Calculations with PBEsol in the unnamed code are used to track down the strain along [110] under uniaxial stress at which the volume per atom of Hf3Ge2 (P4/mbm) comes to 18.591 Å³, allowing a margin of 0.010 Å³. Runs are available at 0, +1.2, +2.4 and +3.6 % and at no other settings.

At +2.4 %, the opening run comes out at 18.498 Å³. So far the result is too low. Physics offers a guide here: stretching a crystal usually gives it more volume. Following that hint, the next run uses +3.6 % and yields 18.587 Å³. The result sits close enough to the target to count as a hit, and the search finishes after two runs.